Which of 10 crystals of space group Pm-3 that contain nickel has a bulk modulus of 111 GPa, within 6 GPa? Runs with PET-OMat-S in UPET test one candidate at a time. The formation energy of every candidate is known from earlier calculations:

| candidate | formation energy (eV/atom) |
|---|---|
| Ta6AlNi | -0.1165 |
| Mn6FeNi | 0.0126 |
| Nb6ZnNi | -0.0304 |
| NiRuMo6 | 0.0355 |
| ZnNiW6 | 0.2086 |
| CoNiMo6 | 0.0441 |
| Ti6ZnNi | -0.1449 |
| Ta6ZnNi | -0.0182 |
| Ti6AlNi | -0.2057 |
| Zr6ZnNi | -0.0897 |

Earlier results for crystals of space group Pm-3 that contain nickel show a trend. Those with a higher formation energy mostly have a higher bulk modulus. This guides the choice of candidates. The first candidate, Nb6ZnNi, gives 160 GPa. Above the target. Next candidate: Ta6AlNi, with a lower formation energy of -0.1165 eV/atom. Result: 174 GPa. The result of Ta6AlNi contradicts the rule of thumb. It lies further from the target. The formation energy is not the only factor. The search goes on. As the value exceeded the target, Ti6AlNi, whose formation energy is lower at -0.2057 eV/atom, was calculated next and gave 113 GPa. The result is within the tolerance. This crystal is the answer. The search took three runs.